The task was to find, among 11 crystals that contain cadmium, one whose volume per atom was 38.450 Å³ within 0.800 Å³. Candidates were calculated one at a time with PBE in VASP. Each candidate's mean atomic mass, known beforehand, is listed here.

\begin{tabular}{lrr}
\hline
candidate & structure & mean atomic mass (u) \\
\hline
CsCdIBr2 & P4/mmm & 106.4 \\
CaY4CdSe8 & F-43m & 81.4 \\
CdZnS2 & P6\_3mc & 60.5 \\
Al6Cd4SO12 & I-43m & 36.3 \\
MgCd2HgTe4 & Cm & 120.0 \\
CdZnS2 & R3m & 60.5 \\
ZnCdSi & P-6m2 & 68.6 \\
Mg2ZnCd4HgTe8 & Imm2 & 111.6 \\
Mn3Cd2Ni3C2 & P4mm & 59.0 \\
CdSnF4 & R-3m & 51.2 \\
Lu3Ga4Cd2Ni2 & Pmmn & 104.2 \\
\hline
\end{tabular}

Among crystals that contain cadmium, earlier results had shown that the volume per atom was mostly larger where the mean atomic mass was higher. We used this to pick candidates.

For the first candidate, Al6Cd4SO12, the volume per atom came out as 15.549 Å³. Since the result was too low, we chose CsCdIBr2, with a higher mean atomic mass of 106.4 u. It gave 38.384 Å³. CsCdIBr2 met the target with 38.384 Å³, after two runs.